For Al3SbAs2 (I-4m2), I searched for the strain along [001] under uniaxial stress that gives a transverse strain of 0.310 % within 0.060 %, using calculations with MACE-MPA-0 in MACE. Only -1.5, -0.75, +0.75 and +1.5 % could be used as settings in my runs.

My first run, at +1.5 %, gave -0.581 %. Because a crystal that is stretched in one direction usually shrinks across it, and my value was too low, I tried -0.75 % next and obtained 0.299 %. That is close enough to the target of 0.310 %, and the search ended after two runs.